Calculations with r2SCAN+D4 in the unnamed plane-wave code are used to find which of 10 crystals of two elements has a volume per atom of 14.43 Å³, within 0.70 Å³. They are made for one candidate at a time.

The mean atomic mass is already known for all candidates. It is listed in the following table.

| candidate | structure | mean atomic mass (u) |
|---|---|---|
| LaN2 | I4/mmm | 55.64 |
| InAs | zinc blende | 94.87 |
| CdTe | wurtzite | 120.00 |
| SiO2 | P4_12_12 | 20.03 |
| AlN | zinc blende | 20.49 |
| La2O3 | P-3m1 | 65.16 |
| BeS | zinc blende | 20.54 |
| CdSe | P6_3mc | 95.69 |
| CdS | wurtzite | 72.23 |
| GaTe | P6_3/mmc | 98.66 |

Among crystals of two elements, a higher mean atomic mass has mostly gone together with a larger volume per atom in earlier results, and the search makes use of this.

We begin with GaTe and obtain 30.66 Å³. This is too high, so the next candidate should have a lower mean atomic mass: BeS, with a mean atomic mass of 20.54 u. It gives 14.28 Å³. Its result lies within the tolerance of the target, so this is the crystal sought, found after two runs.